To determine which of 9 crystals of space group P-6m2 has an elastic constant C33 of 280.79 GPa (tolerance 10.00 GPa), successive PET-OMat-S calculations were performed in UPET, one candidate at a time. The table below gives the mean nearest-neighbour distance of every candidate as known from previous calculations.

| candidate | mean nearest-neighbour distance (Å) |
|---|---|
| TaNbGa2N4 | 2.1531 |
| Cs2HfPCl | 3.0760 |
| TaMn6Al3As3 | 2.5409 |
| AlCd3 | 3.0100 |
| Al5Co3Rh2 | 2.5791 |
| Cr4GaSiC2 | 2.1193 |
| Hf4AlInC2 | 2.4719 |
| Ni4HgGe | 2.4445 |
| Sc2Mn2N3Cl3 | 2.1970 |

For crystals of space group P-6m2, previous calculations indicate that those with a larger mean nearest-neighbour distance mostly have a lower elastic constant C33, and the next candidate was chosen on this basis. The first candidate, TaNbGa2N4, gave an elastic constant C33 of 566.01 GPa. To lower the value, a candidate with a larger mean nearest-neighbour distance was selected. Al5Co3Rh2, with 2.5791 Å, gave 147.61 GPa. A linear estimate based on the two latest results puts the target near a mean nearest-neighbour distance of 2.4435 Å. The nearest remaining candidate is Ni4HgGe, with 2.4445 Å, which yielded 284.22 GPa. This crystal thus satisfies the target of 280.79 GPa and concludes the search.